We searched 13 crystals of three elements for one with a bulk modulus of 167 GPa, within 9 GPa, calculating the bulk modulus of each candidate in turn with PBE in VASP.

Earlier calculations had given the volume per atom for every candidate. The values were as follows.

| candidate | volume per atom (Å³) |
|---|---|
| Ga3InSb4 (Pm) | 31.6 |
| AlB3As4 (P-43m) | 16.3 |
| Ti3TaC4 (Pm-3m) | 10.5 |
| SnSiO4 (I4_1/amd) | 11.0 |
| TiVC (R3m) | 12.1 |
| YAgSe2 (P3m1) | 28.3 |
| In2CdSe4 (spinel) | 27.7 |
| WMoSi4 (P2_1/m) | 13.6 |
| TaVN (P4/nmm) | 11.7 |
| RbMgF3 (cubic perovskite) | 14.0 |
| Pt3IrSi4 (Pm) | 15.1 |
| Be2HgS3 (P6_3mc) | 18.0 |
| HfGeO4 (I-4m2) | 12.6 |

We used a trend seen in earlier results for crystals of three elements: a larger volume per atom mostly went with a lower bulk modulus.

AlB3As4 was taken first, and its bulk modulus came out at 105 GPa. With the result too low, we chose SnSiO4, whose volume per atom of 11.0 Å³ was smaller. Its calculation gave 186 GPa. From the last two results, a linear estimate pointed to a volume per atom of about 12.2 Å³. Among the remaining candidates, TiVC was closest, with 12.1 Å³, and its result was 170 GPa. That result matched 167 GPa within the tolerance, so the search stopped after three runs.